This section looks for a crystal among 9 oxygen interstitials whose defect formation energy is −1.960 eV, give or take 0.200 eV. Candidates are calculated one by one with SevenNet-l3i5 in SevenNet. The maximum shift of a host atom of every candidate is already known from earlier calculations. The table below collects these values.

| candidate | crystal structure | defect | max. shift of a host atom (Å) |
|---|---|---|---|
| MgO | R-3m | O interstitial, −2.4% biaxial strain in the (111) plane, cell of 33 atoms | 0.683 |
| ZrC | zinc blende | O interstitial, cell of 33 atoms | 0.171 |
| LaAgO2 | R-3m | O interstitial, cell of 29 atoms | 0.271 |
| Zr2Ga | I4/mcm | O interstitial, cell of 25 atoms | 0.243 |
| SiGe5N8 | Pm | O interstitial, cell of 29 atoms | 0.483 |
| GaInN2 | P3m1 | O interstitial, cell of 37 atoms | 0.654 |
| SnSiO4 | Cmmm | O interstitial, cell of 25 atoms | 0.722 |
| LuYSi2O7 | C2 | O interstitial, cell of 34 atoms | 0.998 |
| ScPd6Sb | P4/mmm | O interstitial, cell of 33 atoms | 0.216 |

Among oxygen interstitials, earlier results indicate that the maximum shift of a host atom and the defect formation energy tend to rise together. This is used to guide the choice. Starting with the O interstitial in SnSiO4, the calculation gives 1.896 eV. Since the result is above the target, the next candidate should have a smaller maximum shift of a host atom. We pick the O interstitial in LaAgO2 (0.271 Å), which gives 0.842 eV. With the result above the target, we try the O interstitial in ZrC, whose maximum shift of a host atom of 0.171 Å is smaller. Its result is −2.088 eV. This crystal fits the target of −1.960 eV, which ends the search.